At which pressure does the density of ZnSn3O4 (P4mm) reach 6.125 g/cm³, within 0.020 g/cm³? We answer this with rev-vdW-DF2 calculations in VASP. The available settings are 0, 0.5, 1 and 2 GPa. No other settings can be run.

The first run, at 0 GPa, gives 5.700 g/cm³. The current value is too low, and pressure raises the density. We therefore try 0.5 GPa and get 5.833 g/cm³. From the last two runs, a straight line hits the target at roughly 1.60 GPa. At 2 GPa, the closest setting, the result is 6.120 g/cm³. That is close enough to 6.125 g/cm³. The search stops after three runs.